Search over pressure for a prescribed volume per atom of KScHf2O6 (Amm2)

At which pressure does the volume per atom of KScHf2O6 (Amm2) come to 13.137 Å³ within 0.040 Å³? This was determined from a series of PBEsol calculations performed with VASP 6.6.1. Runs are available at 0, 2.5, 5 and 10 GPa and at no other settings.

The initial setting of 0 GPa results in 13.541 Å³. Because pressure lowers the volume per atom, a result that is too high points towards 5 GPa. The calculation at that setting gives 13.119 Å³. As this falls within the tolerance, the search stops, having taken two runs in total.